# Searching crystals of three elements for a chosen effective electron mass

This search goes through 14 crystals of three elements to find one with an effective electron mass of 0.9 mₑ, within 0.1 mₑ. The effective electron mass is calculated with GLLB-SC in GPAW 26.7.0, one candidate at a time. Before these calculations, the crystal structures had been relaxed with PBE. From earlier calculations we already know the minimum direct gap of each candidate. The table lists them.

\begin{tabular}{lr}
\hline
candidate & minimum direct gap (eV) \\
\hline
MgCO3 (R-3c) & 8.91 \\
Si2GeO6 (C2) & 8.00 \\
Ba3TiO5 (I4/mcm) & 5.46 \\
Ca2SbF (R-3m) & 2.36 \\
ZrHf3O8 (P4/mmm) & 6.33 \\
Si4SnC5 (P3m1) & 3.15 \\
Al5BN6 (P3m1) & 5.99 \\
ZnHg2Te3 (C2) & 1.40 \\
Cs2TeSe2 (Cmc2\_1) & 1.80 \\
Ca3In2N4 (C2/c) & 2.08 \\
HfTi3O8 (Cm) & 4.55 \\
Hf3Si3N8 (Imm2) & 3.07 \\
Hf2SnN4 (Imma) & 3.17 \\
LiYO2 (P2\_1/c) & 7.65 \\
\hline
\end{tabular}

Here a trend helps: among crystals of three elements, a larger minimum direct gap mostly goes with a larger effective electron mass, according to earlier results. This guides which candidate to try next.

The first candidate is Ca2SbF, and its effective electron mass comes out as 0.5 mₑ. Because the result is too low, we choose HfTi3O8, whose minimum direct gap of 4.55 eV is larger. Its result is 0.9 mₑ. This crystal matches the target, which ends the search after two runs.